# Determination of the biaxial strain in the (0001) plane at which MgI2 (CdI2 type) attains a target minimum direct gap

We searched for the biaxial strain in the (0001) plane that brought the minimum direct gap of MgI2 (CdI2 type) to 4.948 eV, within 0.020 eV, using G0W0@PBE calculations performed with ABINIT 10.8.3. Prior to these calculations, the structures were relaxed with PBE+D3(BJ). The grid of settings comprised -1.2, 0, +1.2 and +2.4 % only.

The search began at −1.2 %, where the value was 5.354 eV. The starting run was made at the end of the available range, and its value was too high. Only settings on one side were left, and +1.2 % was tried next. It gave 5.117 eV. From the last two points, a linear estimate put the target at roughly +2.9 %. The closest setting, +2.4 %, was used next and gave 4.939 eV. This agreed with the target of 4.948 eV within the tolerance, and no more runs were needed after three runs.